**Searching films that contain cadmium for a chosen ionisation energy**

Among 10 films that contain cadmium, one with an ionisation energy of 5.87 eV, within 0.04 eV, is wanted. The calculations are done with PBE in GPAW, candidate by candidate.

For each candidate we already have the band gap from previous calculations:

| candidate | crystal structure | film | band gap (eV) |
|---|---|---|---|
| ZnCdSe2(11-20) | P3m1 | 6.3 Å | 1.887 |
| ZnCdHgTe3(010) | Imm2 | 9.2 Å | 1.095 |
| Mg2ZnCdO4(11-20) | P3m1 | 6.7 Å | 1.732 |
| Zn2CdO3(11-20) | P3m1 | 10.1 Å | 0.789 |
| Cd2SeS(11-20) | R3m | 4.3 Å | 1.975 |
| CdSnP2(11-20) | R3m | 8.5 Å | 0.560 |
| CdO(110) | zinc blende | 14.6 Å | 0.356 |
| Zn2CdHgS4(11-20) | P3m1 | 4.0 Å | 2.176 |
| Mg3Zn4Cd2O9(010) | – | 15 Å, Cd at the surface | 0.890 |
| CdZnS2(11-20) | R3m | 4.0 Å | 2.373 |

In earlier results for films that contain cadmium, the band gap and the ionisation energy mostly rise together, so a larger band gap points to a higher ionisation energy. This guides the choice. A first calculation for CdSnP2(11-20) gives 5.13 eV. Too low. The next choice is Zn2CdHgS4(11-20), with a larger band gap of 2.176 eV, and it yields 6.03 eV. The linear estimate from the last two results is a band gap of about 1.889 eV. The closest remaining candidate is ZnCdSe2(11-20), with 1.887 eV, and it yields 5.86 eV. Since this is close enough to 5.87 eV, we have found the crystal and stop here after three runs.